**SiGe (zinc blende): adjusting share of Ge replaced by Sn to reach a set mean nearest-neighbour distance**

The question was at which share of Ge replaced by Sn the mean nearest-neighbour distance of SiGe (zinc blende) reaches 2.494 Å, within 0.006 Å. We answered it with GFN1-xTB calculations in tblite 0.8.0. Runs were only possible at 0, 25, 50 and 100 %.

The search began at 0 %. The result was 2.468 Å.

After the first run at the end of the range gave too low a value, the only settings left were on one side of it. We ran 25 % next. The result was 2.481 Å.

From a linear estimate through the last two runs, the target lay at about 50 %. We ran the nearest available setting, 50 %, and got 2.496 Å.

The value was within the tolerance, so we stopped after three runs.